Using FLEUR MaX-R8.1 with PBEsol, we go through 14 crystals of two elements, one at a time, to find a minimum direct gap of 5.886 eV within 0.200 eV. The geometries used here come from an earlier relaxation with r2SCAN.

The table below gives the known mean atomic mass of each candidate.

| candidate | structure | mean atomic mass (u) |
|---|---|---|
| SiGe | Pmma | 50.4 |
| Si3N4 | P6_3/m | 20.0 |
| KI | rock salt | 83.0 |
| OsS2 | Pnnm | 84.8 |
| Ag2S | Pn-3m | 82.6 |
| SiC | Cm | 20.0 |
| MgSe | R3m | 51.6 |
| ZnTe | zinc blende | 96.5 |
| Ga2O3 | R-3c | 37.5 |
| GeO2 | Pbcn | 34.9 |
| AlN | rock salt | 20.5 |
| Al2O3 | R3m | 20.4 |
| LiF | wurtzite | 13.0 |
| BaCl2 | Pnma | 69.4 |

For crystals of two elements, earlier results suggest a simple guide: a higher mean atomic mass usually comes with a smaller minimum direct gap.

The search begins with BaCl2, which gives 4.903 eV. Since the result is below the target, we pick a crystal with a lower mean atomic mass, namely MgSe (51.6 u). It gives 2.528 eV. With MgSe, the result went the wrong way, so the mean atomic mass clearly is not the whole story. We keep searching. With the result below the target, the next choice is LiF, which has a lower mean atomic mass of 13.0 u. Its result is 7.714 eV. A straight line through the last two results puts the target at a mean atomic mass of about 26.6 u. Of the crystals left, AlN comes nearest, at 20.5 u, and gives 5.765 eV. With this result within the tolerance, we have found our crystal after four runs in total.